We search 11 films with (010) faces that contain oxygen for an ionisation energy of 5.7 eV, within 0.1 eV. Candidates are calculated one by one with PBE in VASP 6.6.1.

Earlier calculations give the band gap of each candidate:

```
candidate        crystal structure    film  band gap (eV)
ZrTiN2O(010)                    Cc   5.4 Å          1.843
TiSnPb2O6(010)                Amm2  16.0 Å          2.062
YTaO4(010)                    P2/c  16.6 Å          4.070
SiCO4(010)                      Cc   7.8 Å          5.638
Al2O3(010)                    Pnnm  14.6 Å          3.210
TaNbO5(010)                     Cm   7.7 Å          2.482
HfO2(010)                   Pca2_1  15.2 Å          3.571
GeSnO4(010)               P2_12_12  10.2 Å          1.334
Ca2PbO4(010)                  Pbam  14.9 Å          1.529
La4S5O(010)                     Cm   4.3 Å          2.409
Li3Zn2SbO6(010)               C2/m   9.2 Å          2.344
```

Among films with (010) faces that contain oxygen, those with a larger band gap mostly have a higher ionisation energy, according to earlier results. The search follows this.

Starting with TiSnPb2O6(010), we obtain 5.3 eV. Since the value is too low, the next candidate has a larger band gap. That is TaNbO5(010), with 2.482 eV. Its result is 6.5 eV. Assuming a straight line through the last two results, the target lies at a band gap of about 2.202 eV. We pick Li3Zn2SbO6(010), whose band gap of 2.344 eV is closest, and get 5.7 eV. The target was 5.7 eV, and this crystal meets it. We stop after three runs.